Using VASP 6.6.1 with r2SCAN+rVV10, runs at several settings were made to find the biaxial strain in the (110) plane at which the strain normal to the plane of NbAs (I4_1md) is 0.52 %, within 0.09 %. Only the settings -2, -1, +1 and +2 % were available for the runs.

The search begins at +2 %, where the result is -0.81 %. It is known that a crystal that is stretched in a plane usually gets thinner across it. As the current value was too low, this pointed towards -1 %, and that run returned 0.46 %. This value is sufficiently close to the target, and so no further runs were needed.